### Biaxial strain in the (010) plane as a control on the volume per atom of ZrTi3Si2Ge2 (Pm)

The aim here is to find the biaxial strain in the (010) plane at which ZrTi3Si2Ge2 (Pm) attains a volume per atom of 15.934 Å³, to within 0.030 Å³. The volume per atom is computed with r2SCAN in VASP 6.6.1. Calculations are available only at the following settings: -1.6, -0.8, 0, +0.8 and +1.6 %.

We begin at 0 %, where the calculation yields 16.124 Å³. The current value is too high, and the physics offers a clear guide here: stretching a crystal usually gives it more volume. Following this, the search turns to -1.6 %, where the value is 15.790 Å³. A linear estimate from the last two results places the target near -0.91 %. We therefore run at -0.8 %, the closest available setting, and obtain 15.955 Å³. That result is close enough to the target, so no further runs are needed. In total the search took three runs.